The task is to find, among 16 crystals of four elements, a crystal whose mean nearest-neighbour distance is 2.12 Å within 0.04 Å. Each candidate is computed in turn with LDA in Quantum ESPRESSO. The table gives the known mean atomic mass of the candidates.

| candidate | mean atomic mass (u) |
|---|---|
| TaNbMo2O8 (Cmm2) | 49.5 |
| AlGa2In3N6 (P31m) | 49.6 |
| SiGeN2O (P2_1) | 28.9 |
| Al2GePbI2 (P3m1) | 97.9 |
| ScInGeS (P3m1) | 66.1 |
| CaZnBeGe2 (P4/nmm) | 51.9 |
| CaCdSi2O6 (C2/c) | 30.5 |
| Zr4HfCN4 (R-3m) | 61.1 |
| Li5GaTeN2 (P4/mmm) | 28.9 |
| NiPd2PtSi4 (Pm) | 72.4 |
| Sr2TiSnO6 (P4/mmm) | 43.8 |
| Mn6NiPtN2 (P4/mmm) | 61.1 |
| Ba4Sn5PbO15 (P4/mmm) | 63.6 |
| ZrHfNb2W2 (Pmma) | 137.2 |
| RbKSn2O3 (R-3m) | 58.6 |
| ZrHfTiN3 (P3m1) | 59.9 |

For crystals of four elements, a higher mean atomic mass mostly goes with a larger mean nearest-neighbour distance, as earlier results show. We use this to choose.

Starting with SiGeN2O, the calculation gives a mean nearest-neighbour distance of 1.69 Å. To bring the value up, the next candidate has a higher mean atomic mass: Ba4Sn5PbO15 (63.6 u). It returns 2.20 Å. A straight line through the last two results puts the target at a mean atomic mass of about 58.2 u. Of the remaining candidates, RbKSn2O3 (58.6 u) comes nearest and gives 2.29 Å. The value for RbKSn2O3 went the wrong way, which shows that mean atomic mass alone does not decide the outcome. We go on. To bring the value down, Sr2TiSnO6 is calculated (mean atomic mass 43.8 u, lower): 2.10 Å. Here we have found the crystal in question, and no further run is needed.